Which shear strain between [0001] and [1-100] gives NbCoSi (P-62m) the mean nearest-neighbour distance we want

The question here is at which shear strain between [0001] and [1-100] the mean nearest-neighbour distance of NbCoSi (P-62m) reaches 2.4480 Å, within 0.0005 Å. We answer it with PET-OMat-S calculations in UPET. Runs can only be done at the following settings: 0, +1.12, +2.25 and +3.38 %.

At +2.25 %, the first calculation gives 2.4446 Å. That is too low, and from one run we cannot tell which way to go, so the second run is at 0 %. It gives 2.4510 Å. A straight line through the last two runs reaches the target at about +1.1 %. The nearest available setting is +1.12 %, which gives 2.4477 Å. With that, the result is inside the tolerance and no further runs are needed.